Among 9 crystals of two elements, we look for one with a density within 0.100 g/cm³ of 6.468 g/cm³. Calculations with WC in SIESTA are run for one candidate at a time. Below, each candidate is listed with its mean atomic mass, which is known beforehand.

| candidate | mean atomic mass (u) |
|---|---|
| GaN (R-3m) | 42 |
| Fe3Ni2 (R-3m) | 57 |
| LiAg (P3m1) | 57 |
| SiO2 (I4_1/amd) | 20 |
| Zn2Ge (antifluorite) | 68 |
| SnTe (R3m) | 123 |
| Si3Sn (Fm-3m) | 51 |
| Si3Sn (P3m1) | 51 |
| AlAs (wurtzite) | 51 |

Among crystals of two elements, a higher mean atomic mass mostly goes with a higher density, according to earlier results. We use this to choose the next candidate.

First, Si3Sn (P3m1) is calculated. The result is 3.558 g/cm³. Too low. A higher mean atomic mass should help, so the next candidate is Zn2Ge, with a mean atomic mass of 68 u. It gives 6.432 g/cm³. Since this result lies within the tolerance, this crystal is the one sought.